Picking a crystal with a given electron mean free path at 300 K from crystals that contain carbon

We are looking for a crystal among 9 crystals that contain carbon with an electron mean free path at 300 K of 5.5 nm, give or take 0.2 nm. Each candidate is calculated in turn with r2SCAN in the unnamed plane-wave code.

The table below lists the Drude plasma energy for each candidate, as found in earlier calculations.

```
candidate,structure,Drude plasma energy (eV)
AlWMoC,P3m1,4.2
V2CN,P-6m2,5.2
Ta2V2CN,P3m1,4.3
HfTa2C3,P-3m1,6.2
Hf2C,CdI2 type,4.0
Ti2GaC,R-3m,4.0
WMoC2,Pmm2,3.6
Ta2Nb2CN,P3m1,5.2
V2AlC,R3m,4.2
```

The choice is guided by a trend seen in earlier results for crystals that contain carbon: the ones with a higher Drude plasma energy mostly have a shorter electron mean free path at 300 K.

First up is WMoC2, with an electron mean free path at 300 K of 22.2 nm. That is too high, so we pick a crystal with a higher Drude plasma energy next: HfTa2C3, whose Drude plasma energy is 6.2 eV. It gives 5.5 nm. So this crystal matches within the tolerance, and the search stops here.